The question for this entry: which of 12 crystals that contain carbon has a bulk modulus of 105.6 GPa, within 7.0 GPa? We calculate the bulk modulus with PET-OMat-S in UPET, one candidate at a time.

Before starting, it helps to have the volume per atom of each candidate at hand. These values come from earlier calculations:

| candidate | structure | volume per atom (Å³) |
|---|---|---|
| CsLuScAsC | P4_2mc | 31.332 |
| Nb2V3WC3 | R3 | 12.314 |
| ScTaC2 | P6_3/mmc | 11.830 |
| Cu4Se3C4SN4 | R3m | 19.474 |
| Si6SnC7 | R3m | 11.272 |
| Ge5C3 | Cm | 14.833 |
| Si3Sn2C3 | Cm | 15.550 |
| HfTaAlC | P-3m1 | 15.570 |
| CrWMoC2 | R3m | 10.993 |
| Si7GeC8 | P3m1 | 10.695 |
| HfNbMo2C2 | P3m1 | 13.793 |
| Lu6AlGaC2 | P4/mmm | 21.150 |

Earlier results for crystals that contain carbon show that those with a larger volume per atom mostly have a lower bulk modulus. We use this to guide the choice among the candidates. We begin with Cu4Se3C4SN4 and obtain 43.1 GPa. Below target, so we go to Ge5C3, whose volume per atom is smaller at 14.833 Å³. Result: 106.5 GPa. This is within the tolerance, so the search ends with this crystal after two runs.